At which biaxial strain in the (110) plane does TiVO4 (I-4m2) have a volume per atom of 11.458 Å³? A deviation of up to 0.020 Å³ is accepted. The search uses MACE-MPA-0 calculations run in MACE. The set of accessible settings is limited to -3, -2, -1 and 0 %.

A first run at −3 % gives 11.284 Å³.

Status: the value is too low. Known relation: stretching a crystal usually gives it more volume. Next setting: −2 %. Result: 11.400 Å³.

The last change helped but fell short. The next setting, −1 %, lies further in the same direction. It gives 11.513 Å³.

Between −2 % and −1 % there is no further setting. Their results enclose the target of 11.458 Å³. Each result is outside the tolerance. The nearest is −1 %. It gives 11.513 Å³. The target would be reached at about −1.5 % on a straight line.